Finding the biaxial strain in the (111) plane at which BaTiO3 (cubic perovskite) reaches a target strain normal to the plane

Exercise: at which biaxial strain in the (111) plane does the strain normal to the plane of BaTiO3 (cubic perovskite) reach 1.07 %, within 0.10 %? Calculations with PBE in VASP answer this. The available settings are limited to -2, -1, +1 and +2 %.

Run 1, at +1 %, gives −0.49 %.

So far the result is too low, and a crystal that is stretched in a plane usually gets thinner across it. This points to −2 %, which gives 1.07 %.

Close enough to 1.07 %, within the tolerance. Done.